For SiGeSn2O8 (P2/m), I searched for the biaxial strain in the (001) plane that gives a minimum direct gap of 1.528 eV within 0.030 eV, using MS2 in GPAW. All calculations use structures relaxed previously with PBEsol. The setting can only take the values 0, +1.5, +3 and +4.5 %.

Starting at 0 % gives 1.862 eV. Result of the first run is too high, and it was taken at the outermost setting. The search therefore continues on the only side left, with +3 %, giving 1.542 eV. This meets the target within the tolerance. Total: two runs.